# Searching crystals with the wurtzite structure for a target maximum zone-centre phonon frequency without LO shift

The task is to find which of 10 crystals with the wurtzite structure has a maximum zone-centre phonon frequency without LO shift of 560 cm⁻¹, within 20 cm⁻¹. The maximum zone-centre phonon frequency without LO shift is calculated for one candidate at a time, with SCAN in VASP 6.6.1.

Earlier calculations supply the volume per atom. The table gives it for every candidate.

```
candidate,volume per atom (Å³)
MgO,11.638
AgCl,26.364
BP,11.556
CdTe,34.893
SiC,10.299
GaAs,22.735
GeSn,28.775
HgS,25.735
AlAs,22.799
CdS,25.246
```

Among crystals with the wurtzite structure, a larger volume per atom mostly goes with a lower maximum zone-centre phonon frequency without LO shift. Earlier results show this. The choice of candidate follows from it.

The first candidate is GeSn. Its maximum zone-centre phonon frequency without LO shift comes out at 237 cm⁻¹. The value falls short. A smaller volume per atom should help. GaAs has 22.735 Å³ and gives 268 cm⁻¹. The result is too low. Next comes MgO, with a smaller volume per atom of 11.638 Å³. Its value is 547 cm⁻¹. It matches the target of 560 cm⁻¹. The search stops after three runs.